## Target substitution energy across bismuth-doped crystals

The aim is to find, among 13 bismuth-doped crystals, one with a substitution energy of 2.773 eV, within 0.300 eV. Candidates are calculated one by one with r2SCAN in the unnamed code.

From earlier calculations, the candidates have the following distances to the site's neighbours:

```
candidate    crystal structure                      defect  mean distance to neighbours (Å)
MgGeN2                  Pna2_1  Bi-doped, cell of 32 atoms                            2.200
GeSnO4                    Cmmm  Bi-doped, cell of 24 atoms                            2.168
Na3Sn                   I4/mmm  Bi-doped, cell of 32 atoms                            3.392
SrSnB2O6                   R-3  Bi-doped, cell of 40 atoms                            2.222
ZrGeO4                  P4/nbm  Bi-doped, cell of 24 atoms                            2.094
ScTaO4                    P2/c  Bi-doped, cell of 24 atoms                            2.099
NbC                  rock salt  Bi-doped, cell of 32 atoms                            2.348
NbN                  NiAs type  Bi-doped, cell of 36 atoms                            2.415
Ti2AlN                P6_3/mmc  Bi-doped, cell of 32 atoms                            2.698
MgTe                       R3m  Bi-doped, cell of 42 atoms                            2.901
Si2Ge2SnC                   Cm  Bi-doped, cell of 36 atoms                            2.698
Cd2SiGeO6                   R3  Bi-doped, cell of 40 atoms                            2.193
Zn5Be2Se3S4                R3m  Bi-doped, cell of 42 atoms                            2.543
```

Among bismuth-doped crystals, earlier results link a larger distance to the site's neighbours to a lower substitution energy in most cases. The search uses this.

First calculated is Bi-doped ScTaO4: 8.188 eV. Since the result lies above the target, Bi-doped Ti2AlN comes next, with a larger distance to the site's neighbours of 2.698 Å. Its value is 5.456 eV. A straight line through the last two results puts the target at a distance to the site's neighbours of about 3.286 Å. Of the remaining candidates, Bi-doped Na3Sn comes nearest, at 3.392 Å, and gives -0.912 eV. Linear estimate: a distance to the site's neighbours of about 2.990 Å. Nearest remaining candidate: Bi-doped MgTe, at 2.901 Å, giving 2.877 eV. This is the crystal the search was looking for.